This section records a search among 11 crystals that contain tin for one with an estimated Vickers hardness of 8.9 GPa, within 0.6 GPa. Each candidate was calculated in turn with PET-OMAD-S+D3(BJ) in UPET. The following table shows, for every candidate, the bulk modulus known from earlier calculations.

| candidate | structure | bulk modulus (GPa) |
|---|---|---|
| Si3Ge2SnN8 | Pm | 148 |
| Si4SnC5 | R3m | 199 |
| Si4SnC5 | P3m1 | 199 |
| Si7SnC8 | R3m | 205 |
| SiGe4SnN8 | Pm | 143 |
| Sn3N4 | I-43d | 78 |
| Ge3Sn3N8 | P-6 | 98 |
| Si5SnC6 | P31m | 205 |
| Ge5SnN8 | Pm | 133 |
| GeSn5C6 | P31m | 139 |
| Si7SnC8 | Pm | 208 |

I relied on a trend seen in earlier results for crystals that contain tin: where the bulk modulus is higher, the estimated Vickers hardness is mostly higher as well.

The first candidate is Si5SnC6, and its estimated Vickers hardness comes out as 24.0 GPa. That is too high, so I turned next to a crystal with a lower bulk modulus: Ge3Sn3N8, whose bulk modulus is 98 GPa. It gives 8.6 GPa. This crystal meets the target of 8.9 GPa, and I ended the search here.